At which pressure does the transverse speed of sound of HgSe (zinc blende) reach 1.340 km/s, within 0.020 km/s? Calculations with PBEsol in VASP are used to find it. The available settings are 0, 2, 4, 6 and 8 GPa, and runs at any other setting are not possible.

The search begins at 6 GPa, which gives 1.026 km/s.

Since one run cannot show the direction, and the value is below the target, the next run is at 2 GPa. It yields 1.249 km/s.

A linear estimate from the last two runs puts the target near 0.4 GPa. The next run is at 0 GPa, the closest setting available, and gives 1.344 km/s.

This matches the target within tolerance. Three runs in total.